## Searching crystals that contain hafnium for a given Young's modulus

Which of 10 crystals that contain hafnium has a Young's modulus of 68.1 GPa, within 0.7 GPa? To answer this, the candidates are calculated one at a time with PET-OMat-S+D3(BJ) in UPET.

Below, the volume per atom of each candidate is given. All values stem from earlier calculations.

```
candidate,structure,volume per atom (Å³)
HfSn2Se5S,Cm,25.0
ZrHfSe4,P2/m,24.3
ZrHfSn2Se4S4,C2/m,23.8
Hf3SeS5,P3m1,22.0
Zr3HfSe7S,P3m1,24.0
Hf3Se5S,Cm,23.9
HfPtSi,half-Heusler,18.4
HfSnSe3S,P3m1,24.2
Hf2SeS3,P3m1,22.2
Hf3SeS5,Cm,22.1
```

For crystals that contain hafnium, a larger volume per atom mostly goes with a lower Young's modulus. The search uses this as a guide.

The search begins with HfPtSi, which gives 190.0 GPa. This lies above the target. A crystal with a larger volume per atom is tried next: HfSnSe3S, at 24.2 Å³. The result is 61.6 GPa. A straight line through the last two results puts the target at a volume per atom of about 23.9 Å³. Of the candidates left, Hf3Se5S comes nearest, at 23.9 Å³. It gives 68.1 GPa. This crystal fits. Three runs were made in all.